The goal here is to find, among 9 crystals of three elements, a crystal with an effective electron mass of 0.100 mₑ, within 0.020 mₑ. Each candidate is calculated separately with GLLB-SC in GPAW 26.7.0. Note the two steps: the structures were relaxed with PBEsol, and the properties were calculated afterwards with a different method.

We start from the minimum direct gap of each candidate, which earlier calculations have already provided:

| candidate | structure | minimum direct gap (eV) |
|---|---|---|
| GaAlN2 | R3m | 4.35 |
| Zr3Sn3N8 | R-3m | 3.41 |
| SrCO3 | Pnma | 7.87 |
| MgZnSe2 | P3m1 | 2.94 |
| GaIn2P3 | P3m1 | 1.32 |
| Ge5SnN8 | I-4 | 2.69 |
| BaTeSe | Cc | 1.18 |
| Bi2SeO2 | I4/mmm | 2.47 |
| Li8SnO6 | R-3 | 7.17 |

Earlier results for crystals of three elements show that those with a larger minimum direct gap mostly have a larger effective electron mass. We use this to guide the choice of the next candidate.

First, we calculate Bi2SeO2. The result is 0.214 mₑ. That is too high. Moving to a smaller minimum direct gap, we take GaIn2P3, whose minimum direct gap is 1.32 eV. Its result is 0.110 mₑ. That is close enough to 0.100 mₑ, and the search among the crystals is complete.